A crystal with a target maximum atomic spin moment among films that contain nickel

Here the goal is a maximum atomic spin moment of 0.9 μB, to within 0.1 μB, among 15 films that contain nickel. I did the calculations one by one with PBE in VASP 6.6.1.

I collected the density of states near the Fermi level of the candidates from earlier calculations in this table:

```
candidate       crystal structure                    film  DOS within 0.2 eV of the Fermi level (states/eV per atom)
Mn2NiAu(110)               P4/mmm                   4.2 Å                                                      0.562
CdNiSe2(11-20)                R3m                   4.1 Å                                                      0.706
Al2Fe3Ni5(110)                  –  9 Å, Al at the surface                                                      0.790
CoNiCuSn(010)              P2_1/m                   6.4 Å                                                      0.985
Ni4Pt3(100)                  C2/m                  10.7 Å                                                      1.654
Ni5Pt2(110)                     –  9 Å, Pt at the surface                                                      1.735
Ni2PdPt(110)                 Pmmm                   6.5 Å                                                      1.674
VNi2S2(10-11)                   –   8 Å, V at the surface                                                      0.821
MnNi2Si(110)              Heusler                   6.0 Å                                                      0.548
CoNiPt(010)                  Imm2                   7.3 Å                                                      1.434
Fe5Ni(100)                   Cmmm                   4.0 Å                                                      0.926
Fe3Ni4(001)                  C2/m                  17.4 Å                                                      0.998
MnNi(110)                  P4/mmm                  12.5 Å                                                      0.578
MnFeNi2(110)               P4/mmm                   5.6 Å                                                      0.867
Fe3CoNi2(010)                C2/m                   3.6 Å                                                      1.376
```

Earlier results for films that contain nickel suggest that the maximum atomic spin moment is mostly smaller when the density of states near the Fermi level is higher. That guided my choice. I began with VNi2S2(10-11). Its maximum atomic spin moment comes out at 1.8 μB. With the value too high, the next candidate is Fe3Ni4(001), with a higher density of states near the Fermi level (0.998 states/eV per atom). It yields 2.7 μB. That result for Fe3Ni4(001) goes against the trend, so the density of states near the Fermi level alone doesn't decide it. I continued from this point. With the value too high, the next candidate is Ni4Pt3(100), with a higher density of states near the Fermi level (1.654 states/eV per atom). It yields 0.8 μB. So this crystal is the answer, after three runs.